**Adjusting the strain along [0001] under uniaxial stress to reach a set minimum optical phonon frequency in HfB2 (P6/mmm)**

Using r2SCAN in GPAW 26.7.0, we determined the strain along [0001] under uniaxial stress required for the minimum optical phonon frequency of HfB2 (P6/mmm) to equal 435.1 cm⁻¹ within 2.0 cm⁻¹. Runs are available at -3, -1.5, 0, +1.5 and +3 % and at no other settings.

The first run was performed at +3 % and gave 425.0 cm⁻¹.
An extreme setting was used for the first run, and its value fell short of the target. The remaining candidates therefore all lay to one side of it. Moving to 0 % gave 446.0 cm⁻¹.
A straight line through the last two points reaches the target at about +1.6 %. The nearest available setting is +1.5 %, which gave 435.5 cm⁻¹.
With this value inside the tolerance, the search was concluded.